Calculations with PBE in SIESTA were run on one candidate at a time to find which of 13 crystals that contain oxygen had an effective electron mass of 0.85 mₑ, within 0.07 mₑ. Values of minimum direct gap for each candidate, taken from earlier calculations, were as follows.

```
candidate            minimum direct gap (eV)
K3S2O (P3)                               1.5
Li16Ta2N8O (R-3)                         3.5
Mg2Zn5CdO8 (R3m)                         0.4
HfSnO4 (P2_1/c)                          2.0
Ba2SrZr2SnO9 (P3m1)                      4.0
Sr2HfSnO6 (Fm-3m)                        3.5
YScO3 (R32)                              4.4
SiSn3O8 (Immm)                           0.7
LaAl2BiO6 (I-42m)                        2.4
SiCO4 (F-43m)                            5.9
YScTa2O8 (I-4)                           4.0
Sr2ScTaO6 (Pmm2)                         1.6
BaZr2PbO6 (Pm)                           3.5
```

For crystals that contain oxygen, earlier results indicated that effective electron mass mostly rose with minimum direct gap, with a larger minimum direct gap giving a larger effective electron mass. Candidates were chosen accordingly. LaAl2BiO6 was calculated first and gave 0.30 mₑ. Since the last result fell short of the target, Li16Ta2N8O was tried next, as its minimum direct gap of 3.5 eV was larger. It gave 0.80 mₑ. The tolerance was met with this crystal, and the search ended.